Finding the strain along [001] under uniaxial stress that gives MgSe (rock salt) the wanted maximum zone-centre phonon frequency without LO shift

Target for MgSe (rock salt): a maximum zone-centre phonon frequency without LO shift of 208.6 cm⁻¹, within 1.0 cm⁻¹. I change the strain along [001] under uniaxial stress and calculate each setting with r2SCAN+D3(BJ) in the unnamed plane-wave code. The settings open to me are 0, +1.2, +2.4 and +3.6 %, and nothing else.

I started at +2.4 % and got 206.3 cm⁻¹. That is too low, and one run does not tell me which way to go, so I made a second run at 0 %. It gives 194.8 cm⁻¹.

Wrong direction. Next is +3.6 %, on the other side, which gives 211.5 cm⁻¹. The search ends here. 208.6 cm⁻¹ lies between what +2.4 % and +3.6 % give, and there is nothing available between them. Both results are outside tolerance. Closest: +2.4 %, 206.3 cm⁻¹. Linear estimate for the target: about +2.9 %.